### Finding the biaxial strain in the (001) plane that gives WMoO6 (P2_1/m) a chosen band gap

Calculations with LDA in SIESTA 5.4.2 are used to find the biaxial strain in the (001) plane at which the band gap of WMoO6 (P2_1/m) comes to 0.87 eV, within 0.03 eV. The structures themselves come from an earlier relaxation with rev-vdW-DF2. The available runs cover -1.5, -0.75, 0, +0.75 and +1.5 % and nothing in between.

Starting from -1.5 %, the calculation gives 0.54 eV. The search began at one boundary of the settings, where the value proved too low. Moving to the only side left, it tries 0 % and finds 0.89 eV.

The value meets the target of 0.87 eV within the tolerance. The search is complete after two runs. By interpolation between the runs, the setting for exactly 0.87 eV is roughly -0.086 %.